Finding the pressure that gives Ge2SnTe3 (P4/mmm) the volume per atom we want

So, for Ge2SnTe3 (P4/mmm): which pressure brings its volume per atom to 28.261 Å³, to within 0.200 Å³? We'll work it out with r2SCAN, using VASP. Keep in mind that the choices are 0, 2, 4, 6 and 8 GPa. We can't do a run at any other setting.

We start at 0 GPa and get 28.652 Å³.

So far the result is too high. The physics helps here: pressure lowers the volume per atom. Following that, we pick 4 GPa, which comes out at 26.706 Å³.

With the target between the runs at 0 GPa and 4 GPa, 2 GPa is the natural next step. It gives 27.610 Å³.

The target of 28.261 Å³ lies between the results for 0 GPa and 2 GPa, which are neighbouring settings, but neither one is within the tolerance. The closer of the two is 0 GPa, at 28.652 Å³. A straight line between the two results would hit the target at about 0.8 GPa.